Screening of crystals with the zinc-blende structure for a given entropy at 298 K

Calculations with PET-OMAD-S in UPET were used to find which of 12 crystals with the zinc-blende structure has an entropy at 298 K of 40.3 J/(K·mol of atoms), within 1.0 J/(K·mol of atoms). We calculated one candidate at a time.

The table below lists the mean nearest-neighbour distance of each candidate, taken from earlier calculations.

```
candidate  mean nearest-neighbour distance (Å)
SiGe                                    2.3970
BAs                                     2.0689
TaC                                     2.0751
InAs                                    2.6383
InSb                                    2.8219
BSb                                     2.2617
MgO                                     1.9832
AlP                                     2.3687
ZnTe                                    2.6301
GeSn                                    2.6458
CdS                                     2.5236
SiSn                                    2.5952
```

The search is guided by a trend seen in earlier results for crystals with the zinc-blende structure. In these, a larger mean nearest-neighbour distance is mostly accompanied by a higher entropy at 298 K.

For the first candidate, InSb, the entropy at 298 K came out as 43.9 J/(K·mol of atoms). With the result above the target, we turned to InAs, whose mean nearest-neighbour distance of 2.6383 Å is smaller. It yielded 39.2 J/(K·mol of atoms). Drawing a straight line through the last two results gives a mean nearest-neighbour distance of about 2.6813 Å for the target. We chose GeSn, at 2.6458 Å, and obtained 39.7 J/(K·mol of atoms). It is therefore the crystal that was looked for. The search required three runs.